A bulk modulus of 59.9 GPa, to within 6.0 GPa, is sought among 14 crystals that contain scandium. Each candidate in turn is calculated with PBEsol in the unnamed plane-wave code. For each candidate, the mean nearest-neighbour distance is already known from previous calculations and is tabulated below.

```
candidate,structure,mean nearest-neighbour distance (Å)
ScZnAu,Cmcm,2.731
Sc2TiSnO7,Cm,1.908
ScInCdO4,R3m,2.104
LaSc2S4Br,P4/mmm,2.557
ScAgS2,P3m1,2.477
ScGaAu,P6_3mc,2.671
Sc5As4Se,I4/m,2.678
YSc5N6,C2/m,2.212
Sc6InN7,C2/m,2.214
Sc5GaN6,P-6m2,2.108
ScTaO4,I-4m2,1.988
La3ScN,Pm-3m,2.754
Sc6In2O,Fm-3m,2.401
YSc4N5,R-3m,2.264
```

For crystals that contain scandium, previous results indicate that the mean nearest-neighbour distance and the bulk modulus tend to move in opposite directions, a larger mean nearest-neighbour distance mostly accompanying a lower bulk modulus. The next candidate is chosen with this in mind. The first calculation, for ScGaAu, yields 106.2 GPa. This is too high, so the next candidate has a larger mean nearest-neighbour distance: La3ScN, with 2.754 Å. It gives 61.0 GPa. The crystal sought has therefore been found, after two runs.